This entry tracks a search for the biaxial strain in the (0001) plane that brings the mean nearest-neighbour distance of Na2TaNbO6 (R3) to 2.014 Å, within 0.003 Å, using r2SCAN calculations in VASP. Bear in mind that we can only look at -1, 0, +1 and +2 %, since those are the settings for which runs can be done here.

Starting from 0 %, the first result is 2.006 Å. The value so far is too low. Since stretching a crystal usually moves its atoms apart, the next setting to try is +2 %, which gives 2.031 Å.

A straight-line estimate through the last two runs lands at about +0.6 %. Since +1 % is the nearest available setting, that was run next, giving 2.019 Å. The search ends without a match. Settings 0 % and +1 % sit next to each other and bracket the target of 2.014 Å, yet both miss it by more than the tolerance. Of the two, +1 % comes closest at 2.019 Å, and linear interpolation puts the target at roughly +0.6 %.